Here the minimum direct gap of Cs2Al2SO3 (R-3m) should come out at 3.315 eV, within 0.020 eV. The unknown is the biaxial strain in the (0001) plane. We search for it with PBE runs in VASP. Bear in mind that the runs are limited to -0.75, 0, +0.75 and +1.5 %.

At -0.75 %, the starting point, the value is 3.643 eV. Starting at an extreme setting gave a value that was too high. Only one direction is now open. The next run uses 0 % and returns 3.534 eV. From the last two runs, a linear estimate gives roughly +1.51 %. The closest setting we can use is +1.5 %. There the value is 3.310 eV. The target is met, so the search finishes.